At what biaxial strain in the (001) plane does the density of Ti2IrMoSi4 (Pm) reach 7.301 g/cm³ within 0.009 g/cm³? Runs with PBE in the unnamed code settle this. Calculations are available only at -4.5, -3, -1.5 and 0 %, so the answer must be chosen from these settings.

In the first run, at −1.5 %, the value obtained is 7.194 g/cm³. It is known that stretching a crystal usually lowers its density. The present value is too low, so the search moves to −3 % and obtains 7.255 g/cm³. A straight line through the last two runs reaches the target near −4.1 %. The nearest available setting, −4.5 %, gives 7.307 g/cm³. With this result inside the tolerance, the search stops.